Surface energy of films with (10-10) faces: screening for a target value

Target: surface energy of 0.56 J/m², within 0.10 J/m², among 13 films with (10-10) faces. Method PET-OMat-S, program UPET, one candidate per run.

For reference, the mean nearest-neighbour distance of each candidate, known from previous calculations, is tabulated here.

| candidate | crystal structure | film | mean nearest-neighbour distance (Å) |
|---|---|---|---|
| Na2LiSn(10-10) | P6_3/mmc | 13.0 Å | 2.97 |
| FeAuTe2(10-10) | P-3m1 | 10.7 Å | 2.70 |
| TiCrP(10-10) | P-62m | 22.2 Å | 2.40 |
| PtTe2(10-10) | CdI2 type | 10.5 Å | 2.68 |
| Zr2NbN3(10-10) | P-3m1 | 11.1 Å | 2.16 |
| K3I2Br(10-10) | P-3m1 | 4.3 Å | 3.27 |
| FePd(10-10) | NiAs type | 9.2 Å | 2.59 |
| Ta2NbN3(10-10) | P-62m | 9.0 Å | 2.05 |
| CdTe(10-10) | wurtzite | 7.9 Å | 2.80 |
| CdPbSe2(10-10) | P6_3mc | 7.3 Å | 2.73 |
| TaCr2(10-10) | P6_3/mmc | 4.2 Å | 2.45 |
| Al3NiCu2(10-10) | P-3m1 | 10.7 Å | 2.49 |
| AlNi(10-10) | R-3m | 3.9 Å | 2.40 |

The selection was guided by earlier results for films with (10-10) faces, according to which those with a larger mean nearest-neighbour distance mostly have a lower surface energy. CdTe(10-10) is calculated first: 0.17 J/m². To raise the value, FeAuTe2(10-10) is calculated (mean nearest-neighbour distance 2.70 Å, smaller): 0.27 J/m². Below target, hence a candidate with a smaller mean nearest-neighbour distance: FePd(10-10) (mean nearest-neighbour distance 2.59 Å) gives 1.53 J/m². Linear estimate: mean nearest-neighbour distance about 2.67 Å. The closest remaining candidate is PtTe2(10-10), at 2.68 Å. Result: 0.51 J/m². The crystal sought is therefore this one. No further candidates were examined.